### Exercise: screening crystals of space group P3m1 for a target bulk modulus

Problem: which of 8 crystals of space group P3m1 has a bulk modulus of 191.4 GPa, within 2.0 GPa? We calculate the bulk modulus one candidate at a time, with PBE in VASP 6.6.1. Earlier calculations provide one number per candidate, the mean nearest-neighbour distance. The table shows them.

```
candidate  mean nearest-neighbour distance (Å)
ZnCdSe2                                  2.538
Zn3HgS4                                  2.382
Zn3HgSe4                                 2.509
Zn3HgTe4                                 2.702
MgZnCdS3                                 2.429
Nb2CO                                    2.024
CaBe2CS                                  2.032
AlGaInP3                                 2.414
```

Earlier results for crystals of space group P3m1 show a trend. Those with a larger mean nearest-neighbour distance mostly have a lower bulk modulus. We use this to guide the choice. The first candidate is ZnCdSe2. Its bulk modulus comes out as 48.9 GPa. The last result lies below the target. We pick Nb2CO, since its mean nearest-neighbour distance of 2.024 Å is smaller. Its result is 191.0 GPa. This lies within the tolerance. The search therefore stops at this crystal.